This brief searches 11 films with (100) faces for an ionisation energy of 7.59 eV within 0.10 eV. Candidates are calculated one by one with PBEsol in VASP.

Earlier calculations give the following band gap for each candidate.

\begin{tabular}{lrrr}
\hline
candidate & crystal structure & film & band gap (eV) \\
\hline
AlInAsP(100) & Pmn2\_1 & 8.2 Å & 1.292 \\
Ga3In2As4P(100) & I-4m2 & 6.1 Å & 0.165 \\
HfSnO4(100) & Cmmm & 13.5 Å & 1.447 \\
ErTaO4(100) & I-4m2 & 8.0 Å & 0.676 \\
AlIn4As3P2(100) & C2 & 14.0 Å & 0.892 \\
Ga3Sb2As(100) & Imm2 & 8.4 Å & 0.679 \\
MgHg4S5(100) & I-4m2 & 6.2 Å & 0.844 \\
Zn2HgTe2Se(100) & Imm2 & 8.6 Å & 1.125 \\
NbGaO4(100) & C2/m & 6.0 Å & 3.641 \\
Si3GeC2(100) & C2 & 5.0 Å & 0.172 \\
Cd3Hg2Se5(100) & I-4m2 & 6.5 Å & 1.006 \\
\hline
\end{tabular}

In films with (100) faces, as earlier results show, a higher ionisation energy mostly accompanies a larger band gap. The search uses this as a guide.

1. The first candidate is AlInAsP(100), with an ionisation energy of 5.40 eV.
2. The result falls short, so a larger band gap is tried: NbGaO4(100), at 3.641 eV, gives 7.59 eV.

This crystal is the one sought, and the search ends.